This search covers 11 crystals that contain aluminium. The goal is a bulk modulus of 74.9 GPa within 4.0 GPa, and candidates are calculated one after another using PET-OMat-S+D3(BJ) in UPET 0.3.1. Earlier calculations give the following values of mean nearest-neighbour distance for the candidates:

```
candidate          mean nearest-neighbour distance (Å)
AlIn3Sb2P2 (Amm2)                               2.5622
YAlGa2N4 (I-4)                                  1.9700
AlInSbAs (Pm)                                   2.5747
Al5Ga3Sb8 (Cm)                                  2.6586
AlIn4Sb2P3 (Cm)                                 2.5373
Al2GaIn3P6 (P3m1)                               2.4240
AlIn4As5 (I-4m2)                                2.5929
SrAlGeH (P3m1)                                  2.1200
NaLiAlCoO4 (Cm)                                 1.9694
Al2Ga4Se3S3 (Cm)                                2.3647
AlGa3In2N6 (P31m)                               1.9555
```

Among crystals that contain aluminium, a larger mean nearest-neighbour distance has mostly gone with a lower bulk modulus in earlier results, and this guides which candidate to try next. First up is Al5Ga3Sb8, with a calculated bulk modulus of 51.3 GPa. The result falls short, so we pick AlIn4Sb2P3, with a smaller mean nearest-neighbour distance of 2.5373 Å. Its result is 54.9 GPa. Since the value is too low, the next choice is Al2GaIn3P6, whose mean nearest-neighbour distance of 2.4240 Å is smaller. It yields 73.5 GPa. That meets the requirement, and this crystal is the one the search was after. The search took three runs.